Among 11 films with (100) faces, we look for a minimum direct gap of 3.107 eV, allowing 0.100 eV. Candidates are calculated one after another with r2SCAN+D3(BJ) in the unnamed code. Earlier calculations give the mean nearest-neighbour distance of each candidate, listed below.

| candidate | crystal structure | film | mean nearest-neighbour distance (Å) |
|---|---|---|---|
| ZrHfO4(100) | Pmmn | 3.6 Å | 1.9844 |
| ZnP2(100) | Pna2_1 | 4.6 Å | 2.2128 |
| Sc4Se2SO3(100) | C2 | 4.4 Å | 2.1673 |
| Ag2SnSeS2(100) | Cmc2_1 | 6.1 Å | 2.4237 |
| Al2GaInN4(100) | I-4 | 11.3 Å | 1.8795 |
| Sr2HfSnO6(100) | I4/m | 8.5 Å | 2.1030 |
| AlGa2P3(100) | Imm2 | 11.7 Å | 2.3321 |
| GaAlN2(100) | P-4m2 | 11.0 Å | 1.8730 |
| Ga2O3(100) | Pbcn | 7.4 Å | 1.8858 |
| Zn2GeSnAs4(100) | I-4 | 5.7 Å | 2.4299 |
| SiO2(100) | rutile | 8.4 Å | 1.7248 |

In earlier results for films with (100) faces, candidates with a larger mean nearest-neighbour distance were mostly those with a smaller minimum direct gap. This informs which one we try next.

The first candidate is Sc4Se2SO3(100), with a minimum direct gap of 2.148 eV. The value is too low, and Sr2HfSnO6(100), having a smaller mean nearest-neighbour distance of 2.1030 Å, is therefore examined. It gives 3.126 eV. The search ends here, since this crystal is the one that matches 3.107 eV.